Search of crystals that contain zinc for a given elastic constant C33

Goal: among 14 crystals that contain zinc, find one with an elastic constant C33 of 132.2 GPa, within 6.0 GPa. Elastic constant C33 is calculated one candidate at a time with PBEsol in VASP 6.6.1. For each candidate, formation energy is already known from earlier calculations:

<table>
<tr><th>candidate</th><th>formation energy (eV/atom)</th></tr>
<tr><td>Zn3Cd3SeS5 (P3m1)</td><td>-0.670</td></tr>
<tr><td>CaZn3O4 (P3m1)</td><td>-1.777</td></tr>
<tr><td>ZnAlAsSe (R3m)</td><td>-0.551</td></tr>
<tr><td>Cu2ZnSnS4 (I-42m)</td><td>-0.487</td></tr>
<tr><td>ZnPb2Te3 (P-3m1)</td><td>-0.266</td></tr>
<tr><td>CaMgZnO3 (P3m1)</td><td>-2.275</td></tr>
<tr><td>ThZn2 (P6/mmm)</td><td>-0.266</td></tr>
<tr><td>Zn2CdTe3 (P6_3mc)</td><td>-0.369</td></tr>
<tr><td>Zn4Se3S (P-4m2)</td><td>-0.696</td></tr>
<tr><td>MgZnNF (P-6m2)</td><td>-1.313</td></tr>
<tr><td>Zn2BeS3 (P3m1)</td><td>-0.867</td></tr>
<tr><td>CaZn2P2 (P-3m1)</td><td>-0.713</td></tr>
<tr><td>Ca2ZnN2 (I4/mmm)</td><td>-0.808</td></tr>
<tr><td>Zn5TeSe2S2 (I-4m2)</td><td>-0.643</td></tr>
</table>

Guide for the selection: in earlier results for crystals that contain zinc, formation energies and elastic constants C33 mostly move in opposite directions.

Run 1, ThZn2: 87.6 GPa. The result is below target, so CaZn2P2, with a lower formation energy of -0.713 eV/atom, is next. It gives 128.1 GPa. This crystal is the one the search was looking for.